Finding the pressure that gives ScAlN2 (R3m) the lattice parameter a we want

At what pressure does the lattice parameter a of ScAlN2 (R3m) reach 3.1771 Å, to within 0.0050 Å? In this example we answer that question with PET-OMat-S calculations in UPET 0.3.1. Each calculation has to use one of the settings listed here: 0, 4, 8 and 16 GPa.

We begin at 0 GPa, which gives 3.2786 Å.

With the value currently too high, we can use the fact that pressure usually shortens the lattice parameters. This points us to 8 GPa, which gives 3.2233 Å.

The last two runs define a straight line, which crosses the target near 14.7 GPa. The closest setting on offer is 16 GPa. It gives 3.1765 Å.

This lies within the tolerance, so the search is finished after three runs.

For reference, here are all of the runs from this example, in the order we made them.

| pressure (GPa) | a (Å) |
|---|---|
| 0 | 3.2786 |
| 8 | 3.2233 |
| 16 | 3.1765 |